## Choice of the pressure for a prescribed minimum optical phonon frequency of Ni3Cu (Cu3Au type)

We determine the pressure at which the minimum optical phonon frequency of Ni3Cu (Cu3Au type) reaches 206.77 cm⁻¹ within 0.80 cm⁻¹, using EAM calculations in LAMMPS 22 Jul 2025. Calculations are available only at the following settings: 0, 2, 4, 6 and 8 GPa.

An initial run at 0 GPa gives 202.51 cm⁻¹. An extreme setting was tried first. Its result was too low, which leaves only the settings on one side of it. Of these, 2 GPa is run next and gives 207.20 cm⁻¹. This agrees with the target within the tolerance. The search ends after two runs. Interpolating between the calculated points, 206.77 cm⁻¹ is reached at about 1.82 GPa.